Target: a band gap of 3.398 eV for MgZnSeS (P3m1), within 0.030 eV. The thickness of a film with (11-20) faces is varied, and each run is calculated with HSE06@PBE in GPAW 26.7.0. The crystal structures were relaxed beforehand with PBE. Only the settings 4.1, 6.1, 8.1 and 10.1 Å are accessible to the calculations.

Starting at 8.1 Å, the result is 3.529 eV. Too high, and the direction is not yet known. A probe at 6.1 Å gives 3.616 eV. The direction was wrong. A run on the other side, at 10.1 Å, gives 3.384 eV. This is within tolerance of the target, 3.398 eV, and the search ends after three runs.